## Finding the pressure that gives CF4 (C2/c) its wanted minimum direct gap

At which pressure does the minimum direct gap of CF4 (C2/c) reach 16.580 eV, within 0.006 eV? Calculations with LMBJ in VASP 6.6.1 answer this. A relaxation with HSE06+D3 precedes these calculations and supplies the structures. Only the settings 0, 0.5, 1 and 1.5 GPa are available for a run, and the search stays within them.

The search begins at 0 GPa, which gives 16.611 eV. The search starts at the end of the available range, but the value there is too high. As a result, every remaining candidate lies on one side, and 0.5 GPa comes next. It yields 16.582 eV. This meets the target of 16.580 eV within the tolerance, after two runs in total.